The question here is which of 14 crystals of space group P3m1 that contain carbon has an elastic constant C12 of 91 GPa, within 4 GPa. We calculate the elastic constant C12 one candidate at a time with PET-OMat-S in UPET 0.3.1. From earlier calculations, we already know the formation energy of each candidate:

| candidate | formation energy (eV/atom) |
|---|---|
| TaNbCrMoC2 | -0.2999 |
| TiTaNb2C2 | -0.5713 |
| Hf3Nb3CN5 | -1.2981 |
| In2CS | 0.2514 |
| TiVSnC | 0.0932 |
| Si4SnC5 | 0.0583 |
| Nb2Cr2SiC3 | -0.2004 |
| ZrNb2CN2 | -1.0337 |
| Si5Pb3C4 | 0.7333 |
| MoSnPbC | 0.8844 |
| Si4PbC5 | 0.2546 |
| TiGe3C4 | 0.2748 |
| Si7SnC8 | -0.0529 |
| Si4GeC5 | -0.1243 |

To choose the next candidate, we lean on earlier results for crystals of space group P3m1 that contain carbon, which show that those with a higher formation energy mostly have a lower elastic constant C12.

Our first choice is In2CS, and we get 46 GPa. As the result falls short of the target, TiTaNb2C2, with a lower formation energy of -0.5713 eV/atom, is calculated next and gives 103 GPa. The linear estimate from the last two results is a formation energy of about -0.3981 eV/atom. We take TaNbCrMoC2 (-0.2999 eV/atom), the closest one left, and get 125 GPa. That went the wrong way: TaNbCrMoC2 took us away from the target. The formation energy is only a rough guide. Since the result exceeds the target, the next candidate has a higher formation energy. We take TiVSnC (0.0932 eV/atom) and find 84 GPa. A straight line through the two latest results crosses the target at a formation energy of about 0.0261 eV/atom. So we pick Si4SnC5, with 0.0583 eV/atom, and get 81 GPa. Si4SnC5 doesn't follow the rule of thumb, since its result lies further from the target. So there is more to it than the formation energy. As the result falls short of the target, Si4GeC5, with a lower formation energy of -0.1243 eV/atom, is calculated next and gives 91 GPa. This is the one, so we stop the search here.